### Pressure needed for a chosen density in Ti (hcp)

The question is which pressure gives Ti (hcp) a density of 4.82 g/cm³, within 0.02 g/cm³. It was answered by calculations with PBEsol in the unnamed plane-wave code. Bear in mind that we can only look at -2, -1, 0, 0.9, 2.1, 4.5, 9, 15, 22.5 and 30 GPa, since those are the settings for which runs can be done here.

The search begins at 4.5 GPa, which gives 4.92 g/cm³. The value so far is too high. Since pressure raises the density, the next setting to try is 2.1 GPa, which gives 4.83 g/cm³. This is within the tolerance of the target, so the search stops here after two runs.